The question here is at which pressure the volume per atom of MgAu (CsCl type) comes to 16.137 Å³, to within 0.100 Å³. Calculations with LAK in VASP 6.6.1 are used to find it. For this question, results are available only for 0, 4, 8 and 12 GPa.

We start with 8 GPa and obtain 16.720 Å³.

The result is too high. Physics helps with the next choice here: pressure lowers the volume per atom. Following this, we move to 12 GPa, which gives 16.185 Å³. With this, the target of 16.137 Å³ is met within the tolerance, and we stop.